### Searching crystals with the rutile structure that contain fluorine for a crystal with a wanted volume per atom

Among 9 crystals with the rutile structure that contain fluorine, we look for a volume per atom of 11.4 Å³, allowing 0.2 Å³. Candidates are calculated one after another with SevenNet-l3i5 in SevenNet.

The mean atomic mass is already known for each candidate and is listed below.

```
candidate	mean atomic mass (u)
CaF2	26.0
NiF2	32.2
CdF2	50.1
MgF2	20.8
ZnF2	34.5
MnF2	31.0
VF2	29.6
PdF2	48.1
SnF2	52.2
```

Since earlier results for crystals with the rutile structure that contain fluorine mostly pair a higher mean atomic mass with a larger volume per atom, we choose candidates accordingly.

CdF2 comes first, and its volume per atom is 16.1 Å³.

The result is above the target. Next is MnF2, with a lower mean atomic mass of 31.0 u, giving 13.8 Å³.

To bring the value down, the search moves to a lower mean atomic mass and takes MgF2 (20.8 u), which gives 11.3 Å³.

This is the crystal we were after, which completes the search.